In this example we search 14 crystals of space group P4/mmm for one with a formation energy of −2.7665 eV/atom, within 0.0900 eV/atom. Each candidate's formation energy is calculated in turn with PBEsol in VASP. From earlier calculations we already know the mean nearest-neighbour distance of each candidate:

| candidate | mean nearest-neighbour distance (Å) |
|---|---|
| Ba2Ca2Zn3HgO8 | 2.14 |
| WMoN2 | 2.15 |
| K2PdCl4 | 2.56 |
| Ba2SnPbSe6 | 2.85 |
| GeSnPb2Se4 | 2.98 |
| LiZn4Bi2P | 2.62 |
| Sr2CrAuO4 | 2.20 |
| CdHgTeS | 2.86 |
| La2CdGeO6 | 2.10 |
| CdCoO2 | 2.23 |
| AlIn3 | 3.12 |
| ZnAg2Pt | 2.72 |
| La2VNiO6 | 2.05 |
| SrCa2PbO | 2.65 |

A helpful pattern from earlier results on crystals of space group P4/mmm is that a larger mean nearest-neighbour distance usually comes with a higher formation energy. We follow it when choosing.

Our first calculation is for SrCa2PbO, and it gives −1.5821 eV/atom. The result is above the target, so the next candidate should have a smaller mean nearest-neighbour distance. We choose Sr2CrAuO4, with 2.20 Å, and get −1.8125 eV/atom. Too high. Following the rule of thumb, we move to a smaller mean nearest-neighbour distance and try La2CdGeO6 (2.10 Å), which gives −2.2408 eV/atom. Since the value is too high, we look for a smaller mean nearest-neighbour distance. La2VNiO6 has 2.05 Å, and its result is −2.7037 eV/atom. That is close enough to the target of −2.7665 eV/atom, so the search ends with this crystal.